**Finding the pressure at which PtS (P4_2/mmc) reaches a target shear modulus**

For PtS (P4_2/mmc), which pressure brings the shear modulus to 30.32 GPa? We accept a result within 0.50 GPa. Calculations are done with PBEsol, using Quantum ESPRESSO. The available settings are 0, 3, 6 and 12 GPa. No other values can be run.

We start at 0 GPa. The result is 33.90 GPa. The first run used the setting at one end of the range, and its value came out too high. Only settings on one side remain, so 6 GPa is next. It gives 29.51 GPa. So the answer lies between 0 GPa and 6 GPa. Next we try 3 GPa. Result: 31.82 GPa. No setting meets the target. 3 GPa and 6 GPa are neighbours, and 30.32 GPa lies between their results. Neither result is within the tolerance. The closest is 6 GPa, with 29.51 GPa. A straight line between the two results reaches 30.32 GPa at about 4.9 GPa.